Tuning the minimum direct gap of Ca2PI (R-3m) by biaxial strain in the (11-20) plane

This search concerned the biaxial strain in the (11-20) plane needed for Ca2PI (R-3m) to reach a minimum direct gap of 1.60 eV, within 0.01 eV. The minimum direct gap was calculated with PBEsol, using VASP 6.6.1. Only the settings -2.4, -1.6, -0.8 and 0 % were available for the runs.

A first run was made at 0 % and gave 1.75 eV. Since the first run was at the limit of the range and gave too high a value, every remaining candidate lay on one side of it. The following run used -0.8 % and returned 1.70 eV.

A linear estimate from the last two runs put the target at about -2.40 %, so the next run was made at the nearest available setting, -2.4 %. It gave 1.60 eV. This met the target within the tolerance, which concluded the search.